### Finding a crystal with a given minimum direct gap among crystals that contain zinc

Among 12 crystals that contain zinc, I look for one whose minimum direct gap is 0.439 eV within 0.100 eV. Each candidate gets its own PBEsol calculation in VASP 6.6.1.

From earlier calculations I already have the formation energy for every candidate:

| candidate | structure | formation energy (eV/atom) |
|---|---|---|
| Zn2SbAsO7 | C2/m | -1.3638 |
| ZnCr2O4 | I4_1/amd | -1.9266 |
| ZnGa2GeN4 | I-42m | -0.4795 |
| MgZnCd2F8 | Immm | -2.5163 |
| ZnS2O5 | Pbcn | -1.2540 |
| Mg3Zn2Se5 | Immm | -0.9059 |
| Li4MgZnSiGeO8 | Pm | -2.3123 |
| Zn2Be3Cd2Te7 | R3m | -0.3088 |
| Zn3Sn2Te4Se | Cm | -0.2234 |
| Zn6CdHgS8 | P3m1 | -0.6851 |
| ZnCu2SiS4 | Pmn2_1 | -0.5937 |
| Mg3Zn3Cd2S8 | Cmm2 | -0.9793 |

Earlier results for crystals that contain zinc show that those with a higher formation energy mostly have a smaller value of minimum direct gap. I use this to choose the next candidate.

I start with ZnS2O5, which gives 3.379 eV. That is too high, so I take a crystal with a higher formation energy next: Zn3Sn2Te4Se, whose formation energy is -0.2234 eV/atom. It gives 0.460 eV. This is the crystal I was looking for, so the search ends here.